### Selecting among crystals of space group I4/mcm by density

One candidate at a time, PBEsol calculations in VASP give the density of 11 crystals of space group I4/mcm, until one reaches 11.901 g/cm³ within 0.300 g/cm³.

For all candidates, the mean atomic mass is known beforehand:

| candidate | mean atomic mass (u) |
|---|---|
| GaTlS2 | 84.6 |
| AuPb2 | 203.8 |
| Hf2Ir | 183.1 |
| SrTiO3 | 36.7 |
| GaInO3 | 46.5 |
| GaInS2 | 62.2 |
| In2Ir | 140.6 |
| EuTiO3 | 49.6 |
| HfCdO3 | 67.8 |
| SrHfO3 | 62.8 |
| CdSnS2 | 73.8 |

Earlier results for crystals of space group I4/mcm show that those with a higher mean atomic mass mostly have a higher density. The search uses this to choose the next candidate.

1. The search starts with AuPb2, which gives 13.321 g/cm³.
2. With the value too high, Hf2Ir follows, with a lower mean atomic mass of 183.1 u. It yields 15.764 g/cm³.
3. The result for Hf2Ir moved away from the target, against the rule of thumb, so mean atomic mass is not all that counts. The search continues. To lower the result, the search moves to a lower mean atomic mass, choosing In2Ir (140.6 u). Its result is 11.876 g/cm³.

The value meets the target 11.901 g/cm³ within the tolerance, so this crystal is the result of the search.